# Sifting through films with (10-10) faces for a given ionisation energy

There are 9 films with (10-10) faces to choose from, and the target is an ionisation energy of 5.94 eV, within 0.10 eV. Each candidate gets its own r2SCAN calculation in VASP. For every candidate, the band gap is known from previous calculations:

```
candidate,crystal structure,film,band gap (eV)
AlAs(10-10),wurtzite,3.5 Å,2.924
CsCdBr3(10-10),P6_3/mmc,13.2 Å,3.726
ThNa2F6(10-10),P-62m,5.2 Å,7.065
YAuO2(10-10),P6_3/mmc,9.2 Å,2.898
AcN(10-10),wurtzite,3.7 Å,0.419
GaIn5N6(10-10),P31m,10.4 Å,0.639
GaSiO3(10-10),P-31m,8.1 Å,3.758
GaP(10-10),wurtzite,13.3 Å,1.590
BP(10-10),wurtzite,8.3 Å,0.908
```

For films with (10-10) faces, earlier calculations suggest that the ionisation energy is mostly higher when the band gap is larger. The choice of candidates follows that trend. The first candidate is YAuO2(10-10), and its ionisation energy comes out as 5.48 eV. Since the value is below the target, CsCdBr3(10-10) follows, its band gap of 3.726 eV being larger. It returns 6.08 eV. Too high, then. Next is AlAs(10-10), whose band gap of 2.924 eV is smaller, and it yields 5.91 eV. This crystal fits, and the search ends here.